The runs below seek the biaxial strain in its plane at which TaTeS (single layer) has a minimum optical phonon frequency of 112.3 cm⁻¹, within 0.9 cm⁻¹. All of them were carried out with PBE in GPAW 26.7.0. Calculations in this data set can be run only at 0, +1, +2 and +4 %, and no intermediate settings are available.

The initial run is made at 0 % and gives 114.6 cm⁻¹. The search began at one end of the settings, where the result turned out too high. Only one direction was left open after that, and the following run, at +2 %, gave 108.6 cm⁻¹.

According to a linear estimate based on the last two runs, the target is reached at about +0.8 %. The nearest available setting is +1 %, where the result is 112.4 cm⁻¹. With this the search was complete, since the result is within the tolerance.

Each run mentioned in this section appears in the table below, arranged in the order of execution.

| strain (%) | min. optical phonon at Γ (cm⁻¹) |
|---|---|
| 0 | 114.6 |
| 2 | 108.6 |
| 1 | 112.4 |